## Locating the biaxial strain in the (001) plane that gives TiSi2O6 (C2) a chosen density

Calculations with CHGNet 0.3.0, run in the chgnet package, are used to find the biaxial strain in the (001) plane at which TiSi2O6 (C2) has a density of 2.324 g/cm³ to within 0.005 g/cm³. No settings other than -3, -2, -1 and 0 % are available for calculation.

Starting at -3 % gives 2.421 g/cm³.
Current value: too high. As stretching a crystal usually lowers its density, the search turns to -1 %, which returns 2.334 g/cm³.
Moving on in the same direction to 0 % gives 2.307 g/cm³.
Between -1 % and 0 % the result crosses 2.324 g/cm³, but no available setting gets close enough. The nearer of the two is -1 % (2.334 g/cm³). A straight-line estimate places the target at about -0.6 %.